Choice of the biaxial strain in the (001) plane for a prescribed volume per atom of Cd2Hg2Te2SeS (Pmm2)

Objective: the biaxial strain in the (001) plane at which Cd2Hg2Te2SeS (Pmm2) has a volume per atom of 31.129 Å³, to within 0.010 Å³. Method: PET-OMat-S+D3(BJ) as implemented in UPET. Calculations are available only at the following settings: -1, -0.5, 0, +0.5 and +1 %.

The first run, at 0 %, gives 30.997 Å³.

It is known that stretching a crystal usually gives it more volume. As the value so far is too low, the search moves to +0.5 %, which gives 31.065 Å³.

The linear estimate is +0.97 %. The nearest setting, +1 %, is calculated next and gives 31.130 Å³.

With this result inside the tolerance, the search concludes after three runs.